This search goes through 8 crystals with the spinel structure that contain nitrogen to find one whose density is 6.82 g/cm³, within 0.20 g/cm³. Candidates are run one at a time with PBEsol in VASP. Each candidate's mean atomic mass is known in advance. The values are:

| candidate | mean atomic mass (u) |
|---|---|
| Fe2GeN4 | 34 |
| SiSn2N4 | 46 |
| ZrSi2N4 | 29 |
| Ge2SiN4 | 33 |
| Zr2SiN4 | 38 |
| ZrHf2N4 | 72 |
| Si2GeN4 | 26 |
| Hf2SiN4 | 63 |

In earlier results for crystals with the spinel structure that contain nitrogen, the density has mostly been higher where the mean atomic mass is higher, so the mean atomic mass serves as a guide for picking candidates.

1. First up is Si2GeN4, with a result of 4.99 g/cm³.
2. The result is below the target. We move to a crystal with a higher mean atomic mass, Zr2SiN4 at 38 u, and obtain 5.41 g/cm³.
3. The target lies above this result, so the search continues with SiSn2N4, which has a higher mean atomic mass of 46 u. It yields 6.69 g/cm³.

Its result is within the tolerance, so the search stops here with this crystal as the answer.